### Matching a set formation energy within crystals of three elements

Which of 10 crystals of three elements has a formation energy of -0.446 eV/atom, within 0.080 eV/atom? The formation energy is calculated for one candidate at a time with PBEsol in the unnamed plane-wave code.

The mean atomic mass of each candidate is already known and is listed below.

| candidate | structure | mean atomic mass (u) |
|---|---|---|
| MgZn4O5 | I-4m2 | 37 |
| NaNbS3 | R3c | 42 |
| Mo2Si3Ge | P4mm | 58 |
| MgZrF6 | R-3 | 29 |
| NaAgCl2 | Pmmm | 50 |
| Mg2ZnO3 | P-3m1 | 27 |
| Ta3GaRu2 | P4/mmm | 136 |
| Na3ClF2 | C2/c | 24 |
| PtRhRu2 | I4/mmm | 125 |
| Ti2Al3Ni | Pmm2 | 39 |

For crystals of three elements, previous results link a higher mean atomic mass to a higher formation energy in most cases, which informs the next choice.

Starting with MgZrF6 gives a formation energy of -3.691 eV/atom. The value is below the target, so Ta3GaRu2 comes next. Its mean atomic mass, 136 u, is higher, and its result is -0.230 eV/atom. Joining the last two results by a straight line, the target corresponds to a mean atomic mass near 129 u. Next is PtRhRu2, at 125 u, giving 0.046 eV/atom. Contrary to the rule of thumb, PtRhRu2 is further from the target than the previous candidate. The mean atomic mass is not the only factor. To bring the value down, Mo2Si3Ge is taken next, with a lower mean atomic mass of 58 u. It gives -0.501 eV/atom. This is the crystal that was looked for, after four runs.